At what strain along [100] under uniaxial stress does the density of ZrHfO4 (P-4m2) come to 8.39 g/cm³, within 0.01 g/cm³? Calculations with PET-OMAD-S in UPET will settle this. It is worth stating the constraint explicitly: the only settings available for runs are -2, -1, 0, +1 and +2 %.

The first calculation is done at 0 %. It gives 8.41 g/cm³. The value so far is too high. Since stretching a crystal usually lowers its density, the next setting should lie on the side this indicates, and so we take +2 %, which gives 8.35 g/cm³. From a linear estimate based on the last two runs, the target should lie near +0.7 %. The run at +1 %, as close as the settings allow, gives 8.38 g/cm³. That meets the tolerance, and we can stop after three runs.